**Finding a crystal with the wanted density of states near the Fermi level among crystals that contain molybdenum**

We look for a crystal with a density of states near the Fermi level of 0.85 states/eV per atom, give or take 0.01 states/eV per atom, among 10 crystals that contain molybdenum. The density of states near the Fermi level is computed for one candidate after another, with PBEsol in Quantum ESPRESSO 7.5. Below is the mean atomic mass for all candidates, known before the search starts.

```
candidate           mean atomic mass (u)
RuMo2N3 (P-6m2)                       56
Nb2Mo2As3C (P3m1)                     77
Sr2NiMoSe6 (Fm-3m)                    80
Cr2RuMoN4 (Pmm2)                      45
Nb2Mo (I4/mmm)                        94
TiTaMo2 (Imm2)                       105
AlWMo (I4mm)                         102
Nb2Mo3 (I4/mmm)                       95
Sr2CdMoS6 (I4/m)                      58
TiTaMo (I4mm)                        108
```

Among crystals that contain molybdenum, a higher mean atomic mass has mostly gone with a higher density of states near the Fermi level in earlier results. We use that to guide the choice.

The first candidate is Sr2NiMoSe6, and its density of states near the Fermi level comes out as 0.81 states/eV per atom.

Below the target. Nb2Mo has a higher mean atomic mass, 94 u, and gives 0.81 states/eV per atom.

Too low a value calls for a higher mean atomic mass. The candidate AlWMo, with 102 u, is calculated next and gives 0.76 states/eV per atom.

The result for AlWMo moved away from the target, against the rule of thumb, so the mean atomic mass is clearly not all that counts. We carry on with the search. To bring the result up, the search picks a crystal with a higher mean atomic mass: TiTaMo (108 u). It gives 1.40 states/eV per atom.

Drawing a straight line through the last two points, the target should sit at a mean atomic mass near 103 u. The closest remaining candidate is TiTaMo2 at 105 u, which gives 0.85 states/eV per atom.

That matches the target of 0.85 states/eV per atom, and the search ends after five runs.